### Band gap of CuH4Cl2O2 (Pmna) as a function of pressure

Runs with TASK in VASP are used to find the pressure at which CuH4Cl2O2 (Pmna) reaches a band gap of 1.14 eV. A deviation of up to 0.03 eV is accepted. All structures come from an earlier relaxation with r2SCAN+D3(BJ). The settings available for runs are 0, 2.5, 5 and 7.5 GPa, and no others.

First run: at 0 GPa, the value is 1.30 eV. The first run sat at the edge of the available settings. Its value came out too high. All remaining candidates lie on one side, and 2.5 GPa is next. It yields 1.13 eV.

The result lies within the tolerance. No further runs are needed. Interpolated, the point where the value equals 1.14 eV lies near 2.35 GPa.